### Finding the share of Ge replaced by C that gives Si3Ge5Sn2 (C2) the wanted lattice parameter b

At what share of Ge replaced by C does the lattice parameter b of Si3Ge5Sn2 (C2) come to 5.8336 Å, within 0.0100 Å? This is settled by calculations with tblite using GFN1-xTB. Calculations are available only at 0, 6.67, 10 and 20 %, so the answer has to be drawn from these settings.

At 10 %, the initial calculation yields 5.7423 Å. This value is too low, and since a single run cannot show which direction to take, a second run is made at 20 %, giving 5.6095 Å. On a linear estimate the target lies at about 3.1 %, and at 0 %, the nearest setting available, one obtains 5.8348 Å. This lies within the tolerance, and the search ended there.